The aim is to find the biaxial strain in the (001) plane at which the mean nearest-neighbour distance of Sr2ZrVO6 (P4/mmm) reaches 2.165 Å, to within 0.003 Å. Calculations with PBE in VASP are used for this. The choice of setting is confined to 0, +1.5, +3 and +4.5 %.

A first run at +3 % yields 2.170 Å.

0 % is chosen next because the value is too high and stretching a crystal usually moves its atoms apart. It gives 2.141 Å.

Since the results at 0 % and +3 % bracket the target, +1.5 % is tried next and gives 2.157 Å.

Neither +1.5 % nor +3 %, adjacent among the available settings, lands within the tolerance of the target value, though 2.165 Å lies between their results. Closest: +3 %, giving 2.170 Å. Interpolating linearly gives roughly +2.4 %.